Suppose we need a maximum zone-centre phonon frequency without LO shift of 371.3 cm⁻¹, within 20.0 cm⁻¹, and have 11 crystals of three elements to choose from. Using SevenNet-0 in SevenNet 0.13.0, we calculate the maximum zone-centre phonon frequency without LO shift of one candidate after another.

The table below lists the mean nearest-neighbour distance of every candidate, taken from earlier calculations.

| candidate | structure | mean nearest-neighbour distance (Å) |
|---|---|---|
| Fe4Ni3Pt | C2/m | 2.4524 |
| Si3SnO8 | Fmm2 | 1.6413 |
| ZnBe3O4 | Amm2 | 1.6682 |
| Co2RuSi6 | P-3m1 | 2.3241 |
| AlIn3O6 | R3 | 2.0207 |
| V2AlCu | P3m1 | 2.6676 |
| VSiC2 | P3m1 | 1.8971 |
| Ni7PtSi4 | Pmm2 | 2.3392 |
| TaCo6Ge6 | P6/mmm | 2.4550 |
| TiNbGe4 | F222 | 2.6797 |
| ScAlO3 | R3 | 1.9457 |

Earlier results show a rule for crystals of three elements: if the mean nearest-neighbour distance is larger, the maximum zone-centre phonon frequency without LO shift is mostly lower. The choice follows this rule.

First comes ZnBe3O4: 865.2 cm⁻¹. The result is above the target, so we move to a larger mean nearest-neighbour distance. The crystal Co2RuSi6, at 2.3241 Å, gives 369.0 cm⁻¹. That is close enough to the target of 371.3 cm⁻¹, so this crystal is the answer.